Finding the strain along [100] under uniaxial stress that gives Ga3AlAs4 (Pmm2) a chosen minimum direct gap

The task is to find the strain along [100] under uniaxial stress at which Ga3AlAs4 (Pmm2) has a minimum direct gap of 1.356 eV, give or take 0.020 eV. We use GLLB-SC in GPAW and try one setting after another. The geometry of each crystal was taken from a previous relaxation, which used PBEsol as its method. Only 0, +1, +2 and +3 % are available as settings for the runs, and any answer must be chosen from among them.

A first run at 0 % gives us 1.500 eV. Since the first run sat at the edge of the available settings and its value was too high, all remaining candidates lie on one side. Of these, +2 % comes next, and it gives 1.296 eV. From a linear estimate based on the latest two runs, the target should be reached at about +1.4 %. We choose +1 % as the nearest setting and obtain 1.400 eV. Since +1 % and +2 % are neighbours and the target 1.356 eV lies between their results, there is nothing left to try, and neither result is close enough. The best we can offer is +1 %, with 1.400 eV. A straight line through the two results reaches the target at roughly +1.4 %.

Before moving on, let us collect the runs we have just described in one table, keeping the order in which they were done.

```
strain (%)  minimum direct gap (eV)
0                             1.500
2                             1.296
1                             1.400
```